Which share of Ta replaced by Nb gives Ta2O5 (Pbam) a volume per atom of 17.713 Å³, within 0.020 Å³, is the question here, and calculations with MACE-MPA-0 in MACE settle it. We restrict the runs to 0, 25, 50, 75 and 100 %, and no intermediate settings are computed.

A first run at 50 % returns 17.574 Å³. The first value is too low, but the way up is not yet clear. A run at 0 % gives 17.375 Å³.

The linear estimate from the last two runs points to about 85 %. We run the nearest available setting, 75 %, and obtain 17.654 Å³. A linear estimate places the target at about 91 %. Taking the nearest available setting, 100 %, we obtain 17.720 Å³. This meets the target of 17.713 Å³ within the tolerance, so no further runs are needed.